Screening sheets that contain iodine for a wanted value of the energy above the bulk

Target: an energy above the bulk of 0.612 J/m², within 0.006 J/m², among 8 sheets that contain iodine. Method: PBE+D3(BJ) in CP2K, one candidate per run.

Earlier calculations give the mean nearest-neighbour distance for every candidate, as the following table shows.

| candidate | form | mean nearest-neighbour distance (Å) |
|---|---|---|
| MgI2 | single layer | 2.949 |
| SnPbI4 | 2 layers | 3.224 |
| CdI2 | single layer | 3.022 |
| LaIO | single layer | 2.764 |
| HgI2 | single layer | 2.856 |
| LiIO4 | single layer | 1.884 |
| ZnAl2P2I2 | single layer | 2.415 |
| AsI3 | 4 layers | 2.881 |

Earlier results for sheets that contain iodine show that those with a larger mean nearest-neighbour distance mostly have a lower energy above the bulk. This guides the choice of the next candidate. Candidate 1 is HgI2, giving 0.232 J/m². The result lies below the target, which points to a smaller mean nearest-neighbour distance. The next candidate is LiIO4, with 1.884 Å, and it gives 0.610 J/m². The result matches the target of 0.612 J/m² within the tolerance, and this crystal is the one sought. The search ends after two runs.